Let's find which of 15 crystals that contain nitrogen reaches a shear modulus of 31 GPa, within 6 GPa. The shear modulus of each candidate comes from r2SCAN in the unnamed code, one at a time.

The table below lists the volume per atom for every candidate, taken from earlier calculations.

| candidate | volume per atom (Å³) |
|---|---|
| ZrHfCN (P3m1) | 12.33 |
| Ga2InN3 (P-3m1) | 10.44 |
| Ca3SiN (Pm-3m) | 21.90 |
| GaN (zinc blende) | 11.37 |
| InAlN2 (P3m1) | 12.93 |
| NbMoN2 (Imm2) | 10.45 |
| YAl3N4 (Pm-3m) | 10.35 |
| ZrSiN2O (P2_1) | 15.69 |
| La3InN (Pm-3m) | 27.15 |
| Zr2HfCN2 (I4/mmm) | 12.22 |
| AlIn3P3N (P3m1) | 21.72 |
| Zr2NbCN2 (P3m1) | 11.86 |
| In3AsPN (P3m1) | 23.00 |
| ZrHf3N4 (Pm-3m) | 11.70 |
| Hf2VCN2 (P3m1) | 10.93 |

Among crystals that contain nitrogen, a larger volume per atom has mostly gone with a lower shear modulus in earlier results, so we can use the volume per atom as a guide.

First we calculate YAl3N4. The result is 172 GPa. Since that's too high, we look for a larger volume per atom. For In3AsPN the volume per atom is 23.00 Å³, and the result is 29 GPa. This is close enough to the target of 31 GPa, so the search can stop with this crystal.